Screening indium-doped crystals for a target substitution energy

For 11 indium-doped crystals, the substitution energy is computed candidate by candidate with PBEsol in VASP 6.6.1 until one reaches 1.072 eV within 0.200 eV. For each candidate, the distance to the site's neighbours is available from earlier calculations and is given in the table below.

| candidate | crystal structure | defect | mean distance to neighbours (Å) |
|---|---|---|---|
| GeSnO4 | Pmn2_1 | In-doped, cell of 24 atoms | 2.12 |
| MgTiO3 | R3c | In-doped, cell of 40 atoms | 2.08 |
| Y3TlC | Pm-3m | In-doped, cell of 40 atoms | 3.44 |
| WN | P6_3mc | In-doped, cell of 32 atoms | 2.31 |
| Ni2Ge | P6_3/mmc | In-doped, cell of 36 atoms | 2.59 |
| ScAl2GaO6 | R3 | In-doped, cell of 40 atoms | 2.16 |
| Ti3Sb | Pm-3n | In-doped, cell of 32 atoms | 2.91 |
| TiN | rock salt | In-doped, cell of 32 atoms | 2.19 |
| Ba2ZrNbO6 | P4/mmm | In-doped, cell of 40 atoms | 2.98 |
| Sc3Ta3Al2N2 | Amm2 | In-doped, cell of 30 atoms | 2.99 |
| Cu2HgGeS4 | I-42m | In-doped, +1.5% biaxial strain in the (001) plane, cell of 32 atoms | 2.54 |

The selection is guided by earlier results for indium-doped crystals: in these, the substitution energy mostly falls as the distance to the site's neighbours rises. The search starts with In-doped Sc3Ta3Al2N2: 0.078 eV. The value falls short of the target. In-doped Ti3Sb, whose distance to the site's neighbours is smaller at 2.91 Å, is calculated next. It gives 1.075 eV. The crystal therefore matches the target of 1.072 eV within tolerance, after two runs.